### Searching among crystals of space group P-6m2 for a given heat capacity at 300 K

Among 15 crystals of space group P-6m2, the search is for a crystal with a heat capacity at 300 K of 14.4 J/(K·mol of atoms), within 0.3 J/(K·mol of atoms), and the candidates are taken one by one and calculated with PBEsol using VASP.

The mean atomic mass of each candidate is already known and is listed in the table below.

```
candidate  mean atomic mass (u)
Al2CuIr                      77
ZrTiN2                       42
Au2SnBi                     180
TiWN2                        65
Al3Rh                        46
NiRh3                        92
ZrMoN2                       54
RbSrCO3F                     36
Al3Ni                        35
ZrMoC2                       53
NiCu3                        62
SiC                          20
BaLiAs                       73
NiRu3                        90
Al3Ag                        47
```

Among crystals of space group P-6m2, a higher mean atomic mass has mostly gone together with a higher heat capacity at 300 K in earlier results, which provides a guide for the search.

The first crystal calculated is NiCu3, which gives 24.2 J/(K·mol of atoms). The result lies above the target, so the next candidate should have a lower mean atomic mass. This is Al3Ni, whose mean atomic mass is 35 u, and it yields 23.5 J/(K·mol of atoms). Because the value exceeds the target, SiC is tried next, since its mean atomic mass of 20 u is lower. It returns 14.4 J/(K·mol of atoms). This is accordingly the crystal that the search set out to find.